# LaAuGe (P6_3mc): volume per atom as a function of strain along [0001] under uniaxial stress

The aim was to find the strain along [0001] under uniaxial stress at which the volume per atom of LaAuGe (P6_3mc) reached 24.08 Å³, within 0.01 Å³. This was determined by calculations with r2SCAN in the unnamed code. No settings other than -0.8, 0, +0.8 and +1.6 % could be used for the runs.

The initial setting was 0 %, for which 23.91 Å³ was obtained.

The current value was too low, and because stretching a crystal usually gives it more volume, the search turned to the side this implied. At +0.8 % the result was 24.00 Å³.

A linear estimate put the target at approximately +1.51 %. The closest setting that could be used was +1.6 %, where the result was 24.08 Å³.

This value satisfied the tolerance set for the target, and the search finished after three runs in total.